Crystals of space group Pm: picking a crystal with the desired density

The task is to find, among 8 crystals of space group Pm, one whose density is 9.11 g/cm³ within 0.20 g/cm³. The density comes from r2SCAN calculations in VASP 6.6.1, run for one candidate at a time. The mean atomic mass is already known for every candidate and is listed below.

```
candidate    mean atomic mass (u)
NaCuH2S2                     25.4
AlGa2As2P                    57.9
Zr2TiPb3O9                   66.4
ZrPt3Si2Ge2                 109.7
Ni3RuSiGe3                   65.4
AlIn5As5N                    82.5
ZrHf3Si4                     92.4
Zr2HfMoSi4                   71.2
```

In earlier results for crystals of space group Pm, the mean atomic mass and the density mostly rise together. A higher mean atomic mass therefore points to a higher density, and that guides the choice.

1. I started with Ni3RuSiGe3 and got a density of 8.14 g/cm³.
2. That is too low, so the next pick has a higher mean atomic mass: Zr2HfMoSi4, with 71.2 u. It gives 7.17 g/cm³.
3. This run on Zr2HfMoSi4 did not follow the expected trend, so the mean atomic mass is not the only thing that counts. The search continues. To bring the value up, the next candidate has a higher mean atomic mass: ZrHf3Si4 (92.4 u). The result is 8.98 g/cm³.

This is close enough to 9.11 g/cm³, and the search ends here after three runs.